Find the pressure for which the density of Ga2InBN4 (Cm) equals 6.24 g/cm³, within 0.03 g/cm³. The calculations use PBEsol and run in SIESTA. A calculation is possible at 0, 5, 10 and 20 GPa, but at no other setting.

We start at 0 GPa. The result is 6.08 g/cm³. We have a value that is too low. It is known that pressure raises the density. This points to 10 GPa as the next setting. That run gives 6.39 g/cm³. A linear estimate from the last two runs gives about 5.2 GPa. The nearest available setting is 5 GPa. There we get 6.25 g/cm³. This is within the tolerance, so the search ends.